For TaNbMo4P6 (Cm), which biaxial strain in the (100) plane gives a density of 8.313 g/cm³ within 0.020 g/cm³? Calculations with PBEsol in the unnamed code answer this. The run grid is fixed at -4.5, -3, -1.5 and 0 %. Points between these settings cannot be run.

At 0 %, the first calculation gives 8.007 g/cm³. The value so far is too low. Since stretching a crystal usually lowers its density, the next setting is −1.5 %. It gives 8.134 g/cm³.

The last two points, joined by a straight line, hit the target near −3.6 %. Next run: −3 %. Result: 8.253 g/cm³. The step was too small. Going further, to −4.5 %, gives 8.356 g/cm³. No setting meets the tolerance. The target 8.313 g/cm³ lies between the results for −4.5 % and −3 %, two neighbouring settings. Neither is close enough. The nearest is −4.5 %, with 8.356 g/cm³. A straight line between the two results reaches the target at about −3.9 %.